The question is simple: for which biaxial strain in the (0001) plane does the strain normal to the plane of Ca6MgTl (R-3m) come to 0.9 %, within a margin of 0.2 %? Calculations with PBEsol in VASP supply the answer. Any answer has to come from a short list, since runs are available at -3, -1.5, +1.5 and +3 % and nowhere in between.

A first calculation at -1.5 % comes out at 0.6 %. So far the value is too low. Since a crystal that is stretched in a plane usually gets thinner across it, the next setting to try is -3 %, which gives 1.4 %. No available setting hits the target. The neighbouring settings -3 % and -1.5 % bracket 0.9 %, yet both miss it by more than the tolerance allows. The nearest result comes from -1.5 %, with 0.6 %. Interpolating linearly between them puts the target at roughly -2.1 %.